For Li2Zn5Pt5 (Cmm2), the question is which biaxial strain in the (001) plane yields a volume per atom of 16.136 Å³ within 0.020 Å³. Calculations with PBEsol, carried out in SIESTA, provide the answer. It should be kept in mind that the calculations were restricted to -1.5, -1, -0.5 and 0 %.

The first run, at -1.5 %, gives 16.023 Å³.

The current value is too low, and the physics offers a clear guide here: stretching a crystal usually gives it more volume. Following this, the search turns to -1 %, where the value is 16.135 Å³. With the result now inside the tolerance, the search ends. It required two runs in all.